We search 16 crystals of three elements for one with a formation energy of −0.45 eV/atom, within 0.10 eV/atom, and calculate the formation energy with MACE-MPA-0 in MACE for one candidate at a time. Earlier calculations provide the volume per atom of each candidate, listed below.

| candidate | volume per atom (Å³) |
|---|---|
| VMoAs2 (P-3m1) | 15.64 |
| Hf3NbO8 (P4/mmm) | 10.82 |
| Hf4Ni7Ge6 (Im-3m) | 14.51 |
| GaIn3O6 (R3) | 12.34 |
| CoRu2Sn (Heusler) | 14.61 |
| GeCO4 (Cc) | 13.11 |
| Ta3Nb2N5 (Cm) | 10.91 |
| TaNbO4 (Cmmm) | 12.13 |
| ZrHf2C3 (P-3m1) | 12.79 |
| Ta2CuAu (Pmmm) | 16.25 |
| Pd6Si2Ge (P-62m) | 14.83 |
| ZrTiW12 (Cmmm) | 16.41 |
| In5As4P (Imm2) | 29.02 |
| LaCoSb3 (C2/m) | 25.09 |
| AlCo2W (Heusler) | 12.53 |
| CdCuO2 (P4/mmm) | 12.05 |

The search relies on earlier results for crystals of three elements, in which a larger volume per atom mostly comes with a higher formation energy. We start with Hf3NbO8, which gives −3.37 eV/atom. To bring the value up, we take LaCoSb3, a crystal with a larger volume per atom of 25.09 Å³. The result is −0.40 eV/atom. The result identifies this crystal as the one sought, which completes the search.